At which pressure the mean nearest-neighbour distance of Nb3VN4 (R-3m) reaches 2.1135 Å, within 0.0020 Å, is determined below by a series of PBEsol calculations in VASP. The available runs are restricted to the settings 0, 5, 10 and 15 GPa.

A first calculation at 10 GPa gives 2.1218 Å. It is known that pressure usually brings the atoms closer together. With the present value too high, the appropriate next setting is 15 GPa, and it gives 2.1123 Å. This lies within the tolerance, and the search is complete after two runs. From interpolation between the runs, exactly 2.1135 Å corresponds to a setting of about 14.37 GPa.